# Finding a given effective electron mass among crystals that contain silicon

The question is which of 9 crystals that contain silicon has an effective electron mass of 0.95 mₑ, within 0.03 mₑ. The effective electron mass is calculated with optB86b-vdW in VASP 6.6.1, one candidate at a time. The geometries are taken from an earlier relaxation carried out with PBEsol.

Values of the band gap from earlier calculations are available for all candidates and are shown below.

```
candidate     structure  band gap (eV)
Si3SnO8             R3m          3.169
Mg2SiSnN4            Pc          2.288
SiGeSeS3             P1          1.910
SnSiO4             P2_1          3.108
Mg4SiGeSn2N8         P1          2.109
Ba2SiGeF12         C2/m          6.158
HfSi4GeN8            Pm          2.909
SiSn3O8            Pmm2          1.362
HfSi2GeO8            Pm          2.013
```

Among crystals that contain silicon, a larger band gap has generally gone together with a larger effective electron mass in earlier results, which helps to decide which candidate to try.

The calculation for HfSi2GeO8, the first candidate, yields an effective electron mass of 0.60 mₑ. Since the result lies below the target, the next candidate should have a larger band gap. The crystal Si3SnO8, with 3.169 eV, gives 0.73 mₑ. As the result is too low, the search moves to a larger band gap and takes Ba2SiGeF12 (6.158 eV), which comes out at 0.95 mₑ. The value is close enough to the target of 0.95 mₑ, so the search ends with this crystal.